The target is a basal-plane Drude plasma energy of 2.404 eV, with a tolerance of 0.100 eV, among 8 crystals of space group P-3m1 that contain silver. Each candidate is calculated separately with r2SCAN in the unnamed code.

Earlier calculations already provide the Fermi velocity of all candidates:

```json
[
  {"candidate": "AlCu2Ag", "mean Fermi velocity (×10⁵ m/s)": 8.427},
  {"candidate": "CuAgSb2", "mean Fermi velocity (×10⁵ m/s)": 7.441},
  {"candidate": "CuAgSn2", "mean Fermi velocity (×10⁵ m/s)": 10.721},
  {"candidate": "TiAg", "mean Fermi velocity (×10⁵ m/s)": 2.343},
  {"candidate": "TiAgS2", "mean Fermi velocity (×10⁵ m/s)": 3.203},
  {"candidate": "AgAuSn2", "mean Fermi velocity (×10⁵ m/s)": 10.535},
  {"candidate": "NiAgSn2", "mean Fermi velocity (×10⁵ m/s)": 8.198},
  {"candidate": "AgPdSn2", "mean Fermi velocity (×10⁵ m/s)": 10.183}
]
```

Among crystals of space group P-3m1 that contain silver, a higher Fermi velocity has mostly gone with a higher basal-plane Drude plasma energy in earlier results, so the next candidate is chosen accordingly. For AgAuSn2, the first candidate, the result is 7.609 eV. The last result lies above the target. Going to a lower Fermi velocity, the choice is TiAg with 2.343 ×10⁵ m/s, giving 2.404 eV. With this result inside the tolerance, the search is complete after two runs.